## On finding a specified minimum direct gap among crystals that contain fluorine

The target is a minimum direct gap of 3.36 eV, with a tolerance of 0.10 eV, and the candidates are 8 crystals that contain fluorine. Their minimum direct gap is calculated individually with r2SCAN in the unnamed code. For each candidate, the table below gives the formation energy obtained in previous calculations.

```
candidate           structure  formation energy (eV/atom)
MgZnH3F                  Amm2                       -0.83
Cs2PtH3F3                Fmm2                       -1.47
Mg4ClF7                    Pm                       -3.49
CdF2                 fluorite                       -2.49
CsZnF3       cubic perovskite                       -2.75
CaSnF6                  Fm-3m                       -3.32
BaSrCu2S2F2              P4mm                       -2.30
ZrIn2F6                  C2/m                       -3.04
```

In earlier results for crystals that contain fluorine, the formation energy and the minimum direct gap mostly move in opposite directions, a higher formation energy corresponding to a smaller minimum direct gap. This trend directs the search.

For MgZnH3F, the first candidate, the calculation gives 2.66 eV. This is too low, so a crystal with a lower formation energy is taken next: Cs2PtH3F3, with a formation energy of -1.47 eV/atom. It gives 3.32 eV. The crystal thus meets the target of 3.36 eV, and no further candidate is examined.